Goal of this workflow: a mean nearest-neighbour distance of 2.847 Å (within 0.002 Å) for AlGe2SbTe5 (P3m1), reached by adjusting the biaxial strain in the (0001) plane. Each run is an LDA calculation in CP2K. You can choose from -2, -1, 0, +1 and +2 %. Other settings cannot be run.

At 0 %, the first calculation comes out at 2.869 Å.

Running −2 % next gives 2.848 Å. This setting was chosen because the value was too high and stretching a crystal usually moves its atoms apart. Since the value is within the tolerance, the workflow stops at this point.